# Finding a crystal with a target minimum direct gap among crystals that contain nitrogen

The aim is to find, among 15 crystals that contain nitrogen, one with a minimum direct gap of 1.342 eV to within 0.100 eV. I compute the minimum direct gap for one candidate at a time using LDA in VASP 6.6.1. Earlier calculations give the mean nearest-neighbour distance for each candidate, as summarised below.

```
candidate          mean nearest-neighbour distance (Å)
Si3Ge3N8 (P-6)                                    1.76
Sc2AlIn2N5 (R3m)                                  2.20
YAl5N6 (P4/mmm)                                   1.96
YScIn2N4 (P4mm)                                   2.24
ScAlGa2N4 (Pm)                                    1.92
Al4GaInN6 (P3m1)                                  1.90
CaTiN2 (I-42d)                                    2.02
AlGa2N3 (Immm)                                    2.05
Y2AlGa2InN6 (P1)                                  1.97
Y6AlInN8 (C2/m)                                   2.31
Al2GaInN4 (P-42m)                                 1.93
Nb3Al3N8 (P-6)                                    1.86
Hf3Ge3N8 (Pm)                                     1.89
Ga3AlN4 (Pm)                                      1.90
Sc4InN5 (R-3m)                                    2.23
```

I guide the selection by a trend seen in earlier results for crystals that contain nitrogen: a larger mean nearest-neighbour distance mostly comes with a smaller minimum direct gap.

For the first candidate, ScAlGa2N4, the calculation gives 2.979 eV.

Since the value is too high, the next candidate should have a larger mean nearest-neighbour distance. I take Sc4InN5 (2.23 Å), which yields 1.258 eV.

This crystal is the one sought, as its value is close enough to 1.342 eV to meet the tolerance.